Among 9 crystals of space group C2/m that contain sulfur, a crystal is sought whose band gap equals 0.986 eV to within 0.040 eV. Candidates are calculated one after the other with rev-vdW-DF2 in Quantum ESPRESSO 7.5.

The volume per atom of each candidate is known from earlier calculations and is listed below.

| candidate | volume per atom (Å³) |
|---|---|
| Zr3HfS8 | 22.4 |
| PtSeS | 19.4 |
| PdGeS3 | 21.5 |
| CoPS3 | 17.3 |
| ZrHf4S10 | 22.2 |
| ZrSn3S8 | 23.1 |
| ReWS4 | 17.7 |
| ZrSeS | 24.0 |
| Mg3Bi2S2Cl8 | 24.7 |

Earlier results for crystals of space group C2/m that contain sulfur show that those with a larger volume per atom mostly have a larger band gap. This guides the choice of candidates.

A first calculation for CoPS3 yields 0.000 eV. The result lies below the target. Moving to a larger volume per atom, the next candidate is PdGeS3, at 21.5 Å³, and it gives 1.029 eV. With the value too high, PtSeS is chosen next for its smaller volume per atom of 19.4 Å³. Its result is 0.000 eV. The search ends here without a match. Taken together with the guiding rule, the results so far place the volume per atom of the wanted crystal between 19.4 Å³ and 21.5 Å³, yet none of the untried candidates falls in this interval. The closest result, obtained after three runs, was that of PdGeS3, at 1.029 eV.